Which of 13 films with (11-20) faces that contain selenium has an ionisation energy of 4.63 eV, within a tolerance of 0.06 eV? To answer this, the ionisation energy is computed for each candidate in turn with PBEsol in Quantum ESPRESSO. For each candidate the mean nearest-neighbour distance is known from prior calculations, as set out below.

| candidate | crystal structure | film | mean nearest-neighbour distance (Å) |
|---|---|---|---|
| Cd2HgTe2Se(11-20) | P3m1 | 9.0 Å | 2.69 |
| SnPb2Te2Se(11-20) | P-3m1 | 8.9 Å | 2.91 |
| BeCdSeS(11-20) | R3m | 5.8 Å | 2.18 |
| Cd2SeS(11-20) | R-3m | 7.8 Å | 2.57 |
| Cd5Te2SeS2(11-20) | R3m | 8.7 Å | 2.59 |
| MgPbSeS(11-20) | R3m | 6.0 Å | 2.58 |
| Zn4CdSeS4(11-20) | R3m | 3.9 Å | 2.28 |
| Cd3TeSe2(11-20) | P3m1 | 4.4 Å | 2.60 |
| ZnHgSe2(11-20) | P3m1 | 8.3 Å | 2.45 |
| Zn3Cd2SeS4(11-20) | R3m | 4.0 Å | 2.32 |
| MgSe(11-20) | wurtzite | 10.5 Å | 2.53 |
| Ge5Te2Se2S(11-20) | R3m | 6.0 Å | 2.52 |
| Cd2Hg2Te3Se(11-20) | P3m1 | 6.8 Å | 2.71 |

Prior results for films with (11-20) faces that contain selenium suggest that the ionisation energy is mostly lower where the mean nearest-neighbour distance is larger, and the search makes use of this relation. The search begins with Zn3Cd2SeS4(11-20), for which the calculation gives 5.99 eV. Because this value is above the target, the next calculation concerns Cd2Hg2Te3Se(11-20), whose mean nearest-neighbour distance is larger, at 2.71 Å. It returns 5.39 eV. Since the value exceeds the target, the search turns to a crystal with a larger mean nearest-neighbour distance, namely SnPb2Te2Se(11-20) (2.91 Å). The result is 4.60 eV. With this value the search is complete, as this crystal meets the requirement.